The task is to locate the strain along [1-100] under uniaxial stress at which BN (P6_3/mmc) reaches a minimum direct gap of 3.388 eV, with a tolerance of 0.006 eV. Calculations were done with LDA in GPAW. Structures used here had been relaxed beforehand with rev-vdW-DF2. Only the following settings can be checked: -0.8, 0, +0.8 and +1.6 %.

First, at +0.8 %: 3.369 eV.

The result falls short of the target, and a single run cannot tell which way to move. At -0.8 %, the second run gives 3.423 eV.

The next setting comes from a straight line through the last two runs, which hits the target at roughly +0.24 %. Nearest available is 0 %, with 3.399 eV.

Since the results for 0 % and +0.8 % enclose the target of 3.388 eV and both lie outside the tolerance, no available setting works. Of the two, 0 % is closer, giving 3.399 eV. A straight line between them meets the target near +0.29 %.

All runs described above are listed below in the order they were made.

```
strain (%)  minimum direct gap (eV)
0.8                           3.369
-0.8                          3.423
0                             3.399
```